Ru4Si3Ge (R3): reaching a target volume per atom by varying the biaxial strain in the (0001) plane

The question here is at which biaxial strain in the (0001) plane the volume per atom of Ru4Si3Ge (R3) comes to 13.700 Å³, to within 0.010 Å³. Calculations with PET-OMat-S in UPET are used to find it. The settings open to us are limited to 0, +0.5, +1 and +1.5 %, so only these can be considered.

The first run, at +1.5 %, gives 13.889 Å³. The result is too high. Physics helps with the next choice here: stretching a crystal usually gives it more volume. Following this, we move to +0.5 %, which gives 13.701 Å³. This is within the tolerance, so the search ends here.